A search for a target mean nearest-neighbour distance of Hf3NbO8 (Amm2) by adjusting the biaxial strain in the (001) plane

Calculations with CHGNet 0.3.0 in the chgnet package are used to find the biaxial strain in the (001) plane at which Hf3NbO8 (Amm2) has a mean nearest-neighbour distance of 2.067 Å, to within 0.001 Å. At settings other than 0, +0.75, +1.5 and +2.25 %, no runs could be done.

Starting at 0 % gives a value of 2.061 Å.

Up to this point the value was too low. It is known that stretching a crystal usually moves its atoms apart, so the search moved to +0.75 % and obtained 2.067 Å. The result lies close enough to 2.067 Å to count as a match, and the search stopped here.